### Identification of a crystal with a specified mean nearest-neighbour distance among crystals of space group Pm

The aim is to identify, among 14 crystals of space group Pm, one with a mean nearest-neighbour distance of 2.37 Å within 0.01 Å. The candidates are calculated one after the other with Stillinger-Weber in LAMMPS 22 Jul 2025.

The following table gives the mean atomic mass of the candidates, which is available before any calculation is made.

```
candidate       mean atomic mass (u)
Cd8Se7S                         92.8
ZnCd3Se3S                       83.9
Zn4Te2SeS                       78.5
Cd2HgTe3                       134.7
Zn4TeSe2S                       72.4
Zn8Cd2Te3Se4S3                  77.1
Zn7HgS8                         57.2
Zn2Cd2Te2SeS                    90.2
Zn4SeS3                         54.6
Zn5Hg3S8                        74.1
Hg4Te2SeS                      146.1
Zn5CdHg2Se8                     92.0
Zn3Cd3Te4SeS                    96.2
Cd4Te2SeS                      102.0
```

For crystals of space group Pm, a higher mean atomic mass has mostly been found to go with a larger mean nearest-neighbour distance in earlier results, and the choice of the next candidate is guided accordingly.

A value of 2.62 Å results for Cd4Te2SeS, the first candidate. To lower the result, a crystal with a lower mean atomic mass is required, and Zn4SeS3, with 54.6 u, is selected. It gives 2.36 Å. Since this value lies within the tolerance, the crystal is identified as the one that was sought, two runs having been made in all.